Using optB88-vdW in SIESTA 5.4.2, the pressure was adjusted from run to run to bring the mean nearest-neighbour distance of ZnSnS2 (P-6m2) to 2.474 Å, within 0.001 Å. The available settings are limited to 0, 0.5, 1 and 1.5 GPa.

At 0 GPa, the starting point, the result is 2.483 Å. The value so far is too high. Since pressure usually brings the atoms closer together, the next run used 1 GPa, which gave 2.465 Å. Drawing a straight line through the last two results puts the target near 0.50 GPa. At 0.5 GPa, the nearest setting available, the value is 2.474 Å. This is within the tolerance of the target, so the search ends here.

The following table sets out each of these runs in turn, from first to last.

| pressure (GPa) | mean nearest-neighbour distance (Å) |
|---|---|
| 0 | 2.483 |
| 1 | 2.465 |
| 0.5 | 2.474 |